### Searching crystals of space group P3m1 for the desired effective hole mass

Which of 10 crystals of space group P3m1 has an effective hole mass of 0.44 mₑ, within 0.01 mₑ? The candidates were calculated one at a time with r2SCAN+D3(BJ) in the unnamed plane-wave code to answer this.

For each candidate, the minimum direct gap is already known from previous calculations and is shown below.

```
candidate,minimum direct gap (eV)
YScAlN3,1.901
Al4Se3S,2.716
HfSn2SeS5,1.602
AlGa2Sb3,0.769
GeC,3.617
Zn4Te2SeS,0.994
Ga3InTe4,0.867
LiAsO2,2.713
Ga3InSe4,1.158
AlGaTe2,1.533
```

For crystals of space group P3m1, previous results indicate that the effective hole mass is mostly larger when the minimum direct gap is larger, and the search made use of this.

The first candidate is AlGa2Sb3, whose effective hole mass comes out as 0.11 mₑ. To raise the value, the search moves to a larger minimum direct gap and takes Al4Se3S (2.716 eV), which gives 0.55 mₑ. From a straight line through the last two results, the target should lie at a minimum direct gap of about 2.229 eV. Among the remaining crystals, YScAlN3, at 1.901 eV, is closest and gives 0.43 mₑ. This is the crystal that was sought, and the search ends here.